Search over 8 crystals of space group P4/mmm that contain bromine for a band gap of 1.5 eV, within 0.1 eV. One PBE calculation per candidate, run in the unnamed plane-wave code. The table lists the mean nearest-neighbour distance of each candidate, taken from earlier calculations.

| candidate | mean nearest-neighbour distance (Å) |
|---|---|
| Ag2BrCl | 2.8520 |
| K2SnPbBr6 | 3.1817 |
| CsPbI2Br | 3.3560 |
| RbKBr2 | 3.5500 |
| RbGeIBr2 | 3.0522 |
| Cs2PdBr4 | 2.8446 |
| K2PdBr4 | 2.7573 |
| Cs2ZrBr2F4 | 2.6297 |

For crystals of space group P4/mmm that contain bromine, earlier results link mean nearest-neighbour distance and band gap: where the mean nearest-neighbour distance is larger, the band gap is mostly larger as well. This sets the order of the search.

K2PdBr4 is calculated first and gives 1.2 eV. The result is too low. Moving to a larger mean nearest-neighbour distance, Cs2PdBr4 at 2.8446 Å gives 1.4 eV. This crystal matches the target within the tolerance, which ends the search after two runs.